Our task is to locate the biaxial strain in the (001) plane that brings the volume per atom of Hf2Ti3C2N3 (I4/mmm) to 10.796 Å³, within 0.020 Å³, by means of LDA calculations in SIESTA. The admissible settings for a run are 0, +0.8, +1.6 and +2.4 %. No other values can be treated.

The calculation at 0 %, our starting point, gives 10.382 Å³. We know from physics that stretching a crystal usually gives it more volume. With the present value too low, the appropriate next setting is +1.6 %, and the calculation there gives 10.653 Å³. A linear estimate from the last two results places the target near +2.44 %. We therefore run at +2.4 %, the nearest setting available, and obtain 10.792 Å³. The result is within the tolerance, so the target of 10.796 Å³ is met and no further runs are needed.